The ionisation energy of 9 films that contain lutetium is not yet known. One with 6.9 eV, within 0.2 eV, is wanted. They are calculated one at a time with r2SCAN in VASP 6.6.1. The geometries come from an earlier relaxation with PBEsol. The candidates and their band gaps from earlier calculations are listed in the table.

| candidate | crystal structure | film | band gap (eV) |
|---|---|---|---|
| LuScNi2Sb2(11-20) | R3m | 4.3 Å | 0.40 |
| LuNiSb(110) | half-Heusler | 4.4 Å | 0.25 |
| LuTaO4(010) | P2/c | 5.4 Å | 5.19 |
| Lu2O3(0001) | P-3m1 | 16.9 Å | 4.80 |
| Lu2Si2O7(110) | C2/m | 15.8 Å | 4.84 |
| LuVO4(110) | I4_1/amd | 9.9 Å | 3.02 |
| LaLuCO(11-20) | R3m | 7.1 Å | 0.86 |
| LaLuY2O6(010) | – | 8 Å, Lu at the surface | 3.09 |
| LuF3(10-10) | P-3m1 | 16.5 Å | 7.94 |

Earlier results for films that contain lutetium show that a larger band gap mostly goes with a higher ionisation energy. This guides the choice among the candidates. LuTaO4(010) goes first and gives 8.1 eV. The result lies above the target. Next is LaLuY2O6(010), with a smaller band gap of 3.09 eV. It gives 4.8 eV. A linear estimate from the last two results gives a band gap of about 4.43 eV. The nearest remaining candidate is Lu2O3(0001), with 4.80 eV. Its result is 7.0 eV. This is the crystal sought. The search took three runs.